Let's search 10 crystals of space group R-3c for one whose lattice parameter c comes to 16.93 Å, within 0.10 Å, calculating one candidate at a time with AM05 in SIESTA. Each candidate comes with a known mean atomic mass:

```
candidate,mean atomic mass (u)
LaAlO3,42.8
InBO3,34.7
La2O3,65.2
ScAlO3,24.0
LaVO3,47.6
LuBO3,46.8
LaNiO3,49.1
TiBO3,21.3
Pd2RuBi3,156.8
YAlO3,32.8
```

So for crystals of space group R-3c, earlier results say the mean atomic mass and the lattice parameter c mostly rise together. A higher mean atomic mass tends to mean a larger lattice parameter c, and we pick on that basis.

The first candidate is TiBO3, and it gives 14.69 Å. Below the target. Next is LaNiO3, whose mean atomic mass is higher at 49.1 u, giving 12.95 Å. Here the rule of thumb fails, since LaNiO3 ends up further from the target, so something besides the mean atomic mass plays a part. As the value falls short of the target, the next candidate should have a higher mean atomic mass. This is Pd2RuBi3, at 156.8 u, which gives 16.91 Å. Here we have it: this crystal is the one we wanted.